Problem: find the biaxial strain in the (0001) plane for which the maximum zone-centre phonon frequency without LO shift of MgI2 (CdI2 type) is 275.65 cm⁻¹, within 1.00 cm⁻¹. Method: calculations with r2SCAN+D3(BJ), carried out in the unnamed code. Calculations can only be carried out at the following settings: -1.6, -0.8, 0, +0.8 and +1.6 %.

We start at 0 %. The result is 264.35 cm⁻¹. The value lies below the target, but from one run we cannot tell which way to move. A run at +1.6 % gives 253.96 cm⁻¹. A linear estimate based on the last two runs gives about -1.74 %. Running at the nearest setting, -1.6 %, yields 274.98 cm⁻¹. This is within the tolerance of the target, so the search ends here.